We want the share of Si replaced by Ge that brings the volume per atom of Si3Sn (R3m) to 24.0 Å³, to within 0.2 Å³. Calculations with PBE in VASP are used to find it. The workflow can run calculations only at 0, 33.3, 66.7 and 100 %.

We start at 33.3 % and obtain 24.9 Å³. Since the result is too high and a single point says nothing about the direction, we add a run at 66.7 %, which gives 25.8 Å³.

Moving that way made things worse, so the next run is at 0 %, on the opposite side. It yields 24.0 Å³. With that, the target is reached within the tolerance and the workflow stops.

The following table gives each run from the steps above, in the order in which they were made.

```
share replaced (%)	volume per atom (Å³)
33.3	24.9
66.7	25.8
0	24.0
```